Our question is this: which biaxial strain in the (0001) plane brings the minimum direct gap of Ba2TeS (R-3m) to 1.69 eV, to within 0.01 eV? To find out, we run calculations with PBEsol in Quantum ESPRESSO. Only the settings -1.5, -0.75, 0, +0.75 and +1.5 % can be used for the runs, so we have to pick from this list.

For a start, we try 0 %, which gives 1.74 eV. This value is above the target. With only one run, we cannot yet tell which direction helps, so we try -1.5 % next and get 1.64 eV. If we draw a straight line through the last two results, it hits the target at about -0.75 %. We run the nearest available setting, -0.75 %, and get 1.69 eV. The run at -0.75 % gives 1.69 eV, which meets the target. We can stop here, after three runs.